Using optB88-vdW in Quantum ESPRESSO 7.5, we vary the pressure for TaN (rock salt) until its lattice parameter a comes to 4.3978 Å, within 0.0020 Å. Only the settings 0, 2.5, 5 and 7.5 GPa are available for runs.

We start at 0 GPa and obtain 4.4181 Å. The current result is too high. We know that pressure usually shortens the lattice parameters, so we move to 2.5 GPa, and the value there is 4.4072 Å. A linear estimate from the last two runs puts the target near 4.7 GPa. We run at 5 GPa, the closest setting available, and get 4.3967 Å. This meets the target of 4.3978 Å within the tolerance, so no further runs are needed. In total the search took three runs.